**Finding the biaxial strain in the (0001) plane that gives GaBO3 (R-3c) a chosen band gap**

Calculations with GLLB-SC in GPAW are used to find the biaxial strain in the (0001) plane at which the band gap of GaBO3 (R-3c) comes to 6.747 eV, within 0.050 eV. All structures used here had first been relaxed with r2SCAN. Calculations can be run only at the settings -2.4, -1.2, 0, +1.2 and +2.4 %, so the answer has to be taken from among these values.

The result of the first run, at -2.4 %, is 7.176 eV. The first run used a setting at one end of the available range, and its result was too high. Only settings on one side of it remain, so the next run uses -1.2 %, which gives 6.988 eV.

A linear estimate from the last two results places the target near +0.3 %, so the next run is at 0 %, the closest setting. It gives 6.752 eV. This is within the tolerance of the target, so the search ends after three runs.